### Identifying, among crystals that contain hydrogen, a crystal with the required density

To identify, among 12 crystals that contain hydrogen, a crystal with a density of 12.1 g/cm³ to within 0.4 g/cm³, PBE calculations in VASP are carried out for one candidate after another. The mean atomic mass is already known for every candidate and is listed in the following table.

| candidate | structure | mean atomic mass (u) |
|---|---|---|
| Rb2ZrH4 | I-42m | 38.0 |
| DyAgH2 | P6_3/mmc | 68.1 |
| AlH4 | Pm-3m | 6.2 |
| TlH2 | I4/mmm | 68.8 |
| Rh8H | Fm-3m | 91.6 |
| B2AsH2 | Fmmm | 19.7 |
| MgH2 | P4_122 | 8.8 |
| TlH3 | Cu3Au type | 51.9 |
| MoH6 | Cm | 14.6 |
| TaH | WC type | 91.0 |
| AlH | C2/m | 14.0 |
| Hg3H2 | P-1 | 120.8 |

Earlier results for crystals that contain hydrogen show that those with a higher mean atomic mass mostly have a higher density, and this guides the choice of candidate.

First in line is B2AsH2, with a calculated density of 3.8 g/cm³. To raise the result, a candidate with a higher mean atomic mass is needed, and Rh8H (91.6 u) is calculated next, giving 11.9 g/cm³. This is the crystal that was sought, and the search ends after two runs.